The aim was to find which of 13 crystals of space group P-6m2 that contain tin had a Young's modulus of 106.94 GPa, within 5.00 GPa. The Young's modulus was calculated for one candidate at a time with PET-OMat-S in UPET.

Earlier calculations had already given the volume per atom for every candidate, as shown in the following table.

| candidate | volume per atom (Å³) |
|---|---|
| GaFe6Sn | 13.13 |
| CaY2SnS6 | 26.05 |
| Mn6AlSn | 13.29 |
| Mn2CoCuGeSn | 14.16 |
| Mn6GaSn | 13.23 |
| Mn6InSn | 14.09 |
| V3Mn3Sn2 | 14.53 |
| SiSn | 27.92 |
| LaCeAl2Sn2 | 26.19 |
| Zr6GaSn | 21.62 |
| AgSn3 | 25.33 |
| ZrCo6Ge5Sn | 13.77 |
| MgSnN2 | 13.33 |

Among crystals of space group P-6m2 that contain tin, a larger volume per atom mostly went with a lower Young's modulus in earlier results, and the search made use of this.

The first candidate was LaCeAl2Sn2, with a Young's modulus of 82.24 GPa. The value fell short of the target, so the search moved to a smaller volume per atom, taking Zr6GaSn (21.62 Å³). It gave 107.46 GPa. This crystal satisfied the target within the tolerance, and no further candidates were checked.